This entry determines, by HSE06@PBE calculations in GPAW, the thickness of a film with (100) faces at which SiGeN2O (P2_1) attains an electron affinity of 3.89 eV within 0.02 eV. The structures used here had been relaxed beforehand with PBE, not with the method of the calculations themselves. Calculations can be done at 4.8, 9.7, 14.5 and 19.3 Å and at no other settings.

I start at 14.5 Å and obtain 3.51 eV.

The value is below the target. A single run does not tell me the direction, so I try 9.7 Å next and get 3.60 eV.

I keep going the same way, to 4.8 Å, since the last step did not go far enough. It yields 3.88 eV.

The result falls inside the tolerance, and I stop the search at this point.